Which of the crystals that contain sulfur reaches the wanted density

This search goes through 11 crystals that contain sulfur until one reaches a density of 5.3 g/cm³ within 0.1 g/cm³. Calculations use SevenNet-l3i5+D3(BJ) in SevenNet 0.13.0, one candidate at a time. The table below lists the known mean atomic mass for every candidate.

| candidate | structure | mean atomic mass (u) |
|---|---|---|
| Cd7HgSe2S6 | Cm | 83.6 |
| RbHf2AlS6 | P4/mmm | 66.2 |
| Mg5Zn3TeSeS6 | Cm | 44.8 |
| Bi4SeS5 | Pm | 107.5 |
| Ga3InSe3S | P3m1 | 74.1 |
| Sc2AlGaS6 | Cm | 37.9 |
| Ga4Se3S | Pm | 68.5 |
| Sn3Se2S4 | C2/m | 71.4 |
| Mg3Cd3Se2S4 | Cm | 58.0 |
| CuInS2 | I-42d | 60.6 |
| Hg3Bi2S2Cl8 | C2/m | 91.2 |

Among crystals that contain sulfur, a higher mean atomic mass has mostly gone with a higher density in earlier results. The search uses this to pick candidates. Starting with Hg3Bi2S2Cl8, we obtain a density of 5.7 g/cm³. Too high. The next candidate, Cd7HgSe2S6, has a lower mean atomic mass of 83.6 u and gives 5.3 g/cm³. It is the crystal that was looked for, found after two runs.